# Mean nearest-neighbour distance of Hf3Mo3C2N4 (P-3m1) as a function of pressure

Search over pressure for Hf3Mo3C2N4 (P-3m1). Goal: mean nearest-neighbour distance = 2.1962 Å within 0.0020 Å. Runs: r2SCAN, the unnamed code. Runs are available only at 0, 5, 10 and 20 GPa.

Start at 0 GPa. Result: 2.2422 Å. The result is too high, and pressure usually brings the atoms closer together. That points to 5 GPa, which was run next and gives 2.2293 Å.

From a linear fit to the last two runs, target near 17.8 GPa. Closest setting 20 GPa gives 2.1959 Å. This is within the tolerance around the target of 2.1962 Å, so the search ends here after three runs.